We search for the share of Sb replaced by Ge that brings the lattice parameter a of CaMg2Sb2 (P-3m1) to 4.614 Å. The tolerance is 0.003 Å. All runs use PBEsol in VASP. We can run at 0, 8.33, 16.67 and 25 %. No other settings are possible.

First run: at 25 %, the value is 4.587 Å. The first run sat at the edge of the available settings. Its value came out too low. All remaining candidates lie on one side, and 8.33 % is next. It yields 4.623 Å.

Since the target falls between the results at 8.33 % and 25 %, 16.67 % comes next. There the value is 4.616 Å. The result lies within the tolerance. No further runs are needed. Between the runs, the interpolated setting for exactly 4.614 Å is about 17.24 %.